**Selecting from crystals of space group Imm2 that contain molybdenum by volume per atom**

I wanted to find which of 11 crystals of space group Imm2 that contain molybdenum has a volume per atom of 13.68 Å³, within 0.20 Å³, calculating the volume per atom for one candidate at a time with PBE in VASP 6.6.1.

Below, each candidate is shown with its mean atomic mass, known in advance.

```
candidate     mean atomic mass (u)
NdFe9Mo3                        72
YNi11Mo                         64
TaWMo2Si4Ge4                    80
TaNbMo2P4                       74
AlWMo                          102
VMoN2                           44
NbMoN2                          54
TbCrFe9Mo2                      70
TaMoN2                          76
Ta4Mo2SiCN4                     84
TiMo3CN                         60
```

To choose among the candidates, I rely on earlier results for crystals of space group Imm2 that contain molybdenum, which show that those with a higher mean atomic mass mostly have a larger volume per atom.

1. I began with TbCrFe9Mo2, whose volume per atom I calculated as 13.26 Å³.
2. To bring the value up, I picked TaNbMo2P4, with a higher mean atomic mass (74 u), and got 15.22 Å³.
3. A straight line through the last two results puts the target at a mean atomic mass of about 71 u. Of the remaining candidates, NdFe9Mo3 comes nearest (72 u), and it gave 13.74 Å³.

That matches the target of 13.68 Å³ within the tolerance, so this is the crystal I was after.